## Searching crystals of space group R-3m that contain oxygen for a target maximum zone-centre phonon frequency without LO shift

Among 11 crystals of space group R-3m that contain oxygen, we look for one with a maximum zone-centre phonon frequency without LO shift of 500 cm⁻¹ ± 10 cm⁻¹. Candidates are calculated one by one with PET-OMat-S in UPET 0.3.1. Each candidate's mean nearest-neighbour distance is already available from earlier calculations, as shown here.

```
candidate   mean nearest-neighbour distance (Å)
NaTiO2                                   2.1578
Li4TaRh3O8                               2.0664
MgCoO2                                   2.1231
AuSbO2                                   2.1150
Al2CO                                    1.9692
AuAsO2                                   2.0965
Ca3Mn2O8                                 1.8421
Sr3Mn2O8                                 1.8864
NaCoO2                                   2.0483
LaOF                                     2.4667
PtSnO2                                   2.0845
```

Earlier results for crystals of space group R-3m that contain oxygen show that those with a larger mean nearest-neighbour distance mostly have a lower maximum zone-centre phonon frequency without LO shift. This guides the choice.

For Ca3Mn2O8, the first candidate, the calculated maximum zone-centre phonon frequency without LO shift is 871 cm⁻¹. The value is too high. Moving to a larger mean nearest-neighbour distance, we take NaTiO2, whose mean nearest-neighbour distance is 2.1578 Å, and obtain 535 cm⁻¹. Since the value exceeds the target, we pick LaOF, with a larger mean nearest-neighbour distance of 2.4667 Å. Its result is 452 cm⁻¹. No untried candidate has a mean nearest-neighbour distance between 2.1578 Å and 2.4667 Å, which is where the results and the search rule place the wanted crystal. The search therefore stops here. Of all results, the one for NaTiO2 came closest, with 535 cm⁻¹.